Among 14 crystals of three elements, we look for a minimum direct gap of 3.452 eV, within 0.100 eV. One candidate at a time, optB88-vdW calculations in VASP 6.6.1 give the minimum direct gap. A relaxation with rev-vdW-DF2 provides the crystal structures for these calculations. The following table gives the mean atomic mass, known in advance, for each candidate.

| candidate | structure | mean atomic mass (u) |
|---|---|---|
| Al3B5P8 | Pmm2 | 24 |
| AlBN2 | P3m1 | 16 |
| Al3B5N8 | Pmm2 | 15 |
| CdSnI4 | C2/m | 123 |
| Zr2SeS3 | P3m1 | 60 |
| Pt2SeS3 | P3m1 | 94 |
| GeSb2Te4 | R3m | 118 |
| CdSnCl4 | C2/m | 62 |
| Pb8Se7S | Amm2 | 140 |
| Ge8Se7S | Cm | 73 |
| GeSnSe2 | Pmc2_1 | 87 |
| BSbN2 | P3m1 | 40 |
| CdSnBr4 | C2/m | 92 |
| Al3B5As8 | Pmm2 | 46 |

For crystals of three elements, earlier results link a higher mean atomic mass to a smaller minimum direct gap in most cases, and we pick candidates accordingly.

First comes CdSnCl4, with a result of 3.210 eV. Since the value is too low, we try Zr2SeS3, which has a lower mean atomic mass (60 u). It gives 1.025 eV. Zr2SeS3 moves the result away from the target, which shows the limits of the mean atomic mass as a guide. Since the value is too low, we try Al3B5N8, which has a lower mean atomic mass (15 u). It gives 3.498 eV. The search ends with Al3B5N8, which gives 3.498 eV.